For CsCl (CsCl type), we look for the biaxial strain in the (111) plane that brings the strain normal to the plane to -0.457 %, allowing a tolerance of 0.080 %. Each run is a PBEsol calculation in Quantum ESPRESSO 7.5. Calculations can be run only at the settings -1, -0.5, +0.5 and +1 %.

A first run at -0.5 % gives a value of 0.419 %. The result is too high. Physics helps with the next choice here: a crystal that is stretched in a plane usually gets thinner across it. Following this, we move to +1 %, which gives -0.760 %. Fitting a straight line to the last two points, we expect the target at roughly +0.61 %. The closest available choice, +0.5 %, yields -0.402 %. Since this falls within the tolerance, the search ends after three runs.